For TaNb3O8 (Cmmm), the biaxial strain in the (001) plane is sought that gives a density of 7.03 g/cm³, with a tolerance of 0.01 g/cm³. All runs use PBEsol in VASP. Only the settings -1, 0, +1 and +2 % are available for the calculations.

Run 1, at 0 %, gives 6.97 g/cm³. At this stage the result is too low, and stretching a crystal usually lowers its density. Setting -1 % is therefore run next. It gives 7.03 g/cm³. With this result inside the tolerance, the search is concluded.